# Selecting one of the crystals with the rock-salt structure by its maximum zone-centre phonon frequency without LO shift

Which of 9 crystals with the rock-salt structure has a maximum zone-centre phonon frequency without LO shift of 417 cm⁻¹, within 10 cm⁻¹? To answer this, we calculate the maximum zone-centre phonon frequency without LO shift of one candidate after another with PET-MAD-S 1.6+D3(BJ) in UPET 0.3.1. The table below lists the volume per atom of the candidates, as obtained in earlier calculations.

\begin{tabular}{lr}
\hline
candidate & volume per atom (Å³) \\
\hline
AlN & 8.124 \\
ZnO & 9.567 \\
MgO & 9.141 \\
BaSe & 35.962 \\
BaO & 21.023 \\
BaTe & 42.858 \\
CsCl & 41.727 \\
BaS & 32.580 \\
AgBr & 23.730 \\
\hline
\end{tabular}

The choice is guided by a tendency seen in earlier results for crystals with the rock-salt structure: a larger volume per atom mostly goes with a lower maximum zone-centre phonon frequency without LO shift.

The first candidate is AlN. Its maximum zone-centre phonon frequency without LO shift comes out as 466 cm⁻¹.

As the result is too high, we proceed to MgO, whose volume per atom of 9.141 Å³ is larger. The calculation gives 419 cm⁻¹.

The value is within the tolerance of the target, and this crystal is the one sought.